We look for a crystal with a formation energy of -0.3216 eV/atom, give or take 0.0400 eV/atom, among 9 crystals that contain indium. Each candidate is calculated in turn with PBEsol in GPAW.

For every candidate we already know the mean atomic mass, as listed below.

| candidate | structure | mean atomic mass (u) |
|---|---|---|
| In2Ag2Au3Bi3 | C2/m | 166.32 |
| Sr4InAuN2 | Amm2 | 86.29 |
| AlIn2P3 | Cc | 58.26 |
| ScAl2InN4 | Imma | 33.72 |
| In4AsP3 | P-43m | 78.39 |
| In2SbAs | F-43m | 106.58 |
| InFePb | Ima2 | 125.95 |
| Rb2ScInSe4 | I-42m | 80.82 |
| AlIn3As4 | P-43m | 83.89 |

Among crystals that contain indium, a higher mean atomic mass mostly goes with a higher formation energy, according to earlier results. This guided which candidate to try next. First we calculate In4AsP3 and obtain -0.2147 eV/atom. Too high, so we move to a lower mean atomic mass. The candidate AlIn2P3 has 58.26 u and gives -0.3398 eV/atom. Since this crystal meets the target, we stop here.